Locating a crystal with a set band gap among crystals of space group P-4m2 that contain chlorine

Of 12 crystals of space group P-4m2 that contain chlorine, which reaches a band gap of 0.47 eV, within 0.06 eV? Calculations with PBEsol in VASP answer this, one candidate at a time.

For each candidate, the volume per atom from earlier calculations is:

```
candidate     volume per atom (Å³)
Cs2Sr2Br3Cl3                  38.4
K2Ge2Br3Cl3                   29.6
CuAgCl2                       21.6
Na2Ge2Br3Cl3                  29.1
Cs2Sn2Br3Cl3                  35.9
ZrPCl                         20.8
Cs2Pb2Br3Cl3                  38.0
Cs2Ge2Br3Cl3                  30.6
Pb2NCl                        25.6
Sn2NCl                        21.0
Rb2Ge2Br3Cl3                  30.0
Cs2Pb2I3Cl3                   42.5
```

Within crystals of space group P-4m2 that contain chlorine, earlier results show volume per atom and band gap mostly rising together, a larger volume per atom with a larger band gap. This guides the search.

The search starts with Pb2NCl, which gives 0.00 eV. The value falls short of the target, so the next candidate has a larger volume per atom. K2Ge2Br3Cl3, at 29.6 Å³, gives 0.29 eV. The last two results, joined by a straight line, suggest a volume per atom of about 32.1 Å³. The nearest candidate still available is Cs2Ge2Br3Cl3 at 30.6 Å³. It gives 0.44 eV. This is within the tolerance, and the search stops at this crystal after three runs.